### Searching crystals that contain tellurium for a given effective hole mass

Which of these 9 crystals that contain tellurium has an effective hole mass of 0.236 mₑ, within 0.040 mₑ? We find out by calculating one candidate after another with GLLB-SC in GPAW 26.7.0. The crystal structures were relaxed beforehand with PBE+D3(BJ), a different method from the one used here.

Known minimum direct gaps of the candidates, from earlier calculations:

\begin{tabular}{lrr}
\hline
candidate & structure & minimum direct gap (eV) \\
\hline
Bi2Sb2Te4SeS & Cm & 0.690 \\
W3MoTe2Se6 & P3m1 & 1.385 \\
Mo4TeSeS6 & Pm & 1.292 \\
W2Mo2TeSe7 & P3m1 & 1.580 \\
Sb2Te2S & R3m & 0.744 \\
GaInTeSe & Cm & 0.764 \\
MoTeSe & P-3m1 & 1.437 \\
MoTeSe & P6\_3mc & 1.561 \\
Mo4TeSe6S & Pm & 1.330 \\
\hline
\end{tabular}

In earlier results for crystals that contain tellurium, minimum direct gap and effective hole mass mostly rise together: a larger minimum direct gap, a larger effective hole mass. That tells us where to look.

First candidate: W2Mo2TeSe7. Its effective hole mass comes out at 1.459 mₑ. Since that is too high, we pick a crystal with a smaller minimum direct gap, namely Bi2Sb2Te4SeS at 0.690 eV. It gives 0.110 mₑ. A straight line through the last two results puts the target at a minimum direct gap of about 0.773 eV. Of the candidates left, GaInTeSe comes nearest, at 0.764 eV, and gives 0.224 mₑ. That settles it. This crystal is the one looked for.